# Adjusting the in-plane stress of ZrGeO4 (I4_1/a) by biaxial strain in the (001) plane

At which biaxial strain in the (001) plane does ZrGeO4 (I4_1/a) have an in-plane stress of 7.142 GPa, within 0.700 GPa? Calculations with r2SCAN in the unnamed code provide the answer. We cannot choose the setting freely, because runs are possible only at -1.5, -0.75, +0.75 and +1.5 %.

A first calculation at -0.75 % yields -3.665 GPa.

Our current result is too low. We know from physics that more stretching needs more tensile stress. This points to +0.75 % as the next setting, and the calculation gives 3.503 GPa.

The linear estimate from the last two runs is about +1.51 %. The nearest available setting is +1.5 %, and there the value is 6.823 GPa.

This result is close enough to the target of 7.142 GPa, and the search stops after three runs.